### Finding the biaxial strain in the (100) plane for a target in-plane stress in NiPd2PtGe4 (Pm)

Target: an in-plane stress of 1.57 GPa ± 0.30 GPa for NiPd2PtGe4 (Pm), by adjusting the biaxial strain in the (100) plane. Calculations: SevenNet-l3i5, SevenNet. Runs are restricted to -3, -1.5, +1.5 and +3 %, and no other settings can be requested.

A first run at -3 % yields -2.84 GPa.

The current result is too low, and more stretching needs more tensile stress. The search therefore moves to +1.5 % and obtains 1.61 GPa.

With this result inside the tolerance, the search is complete.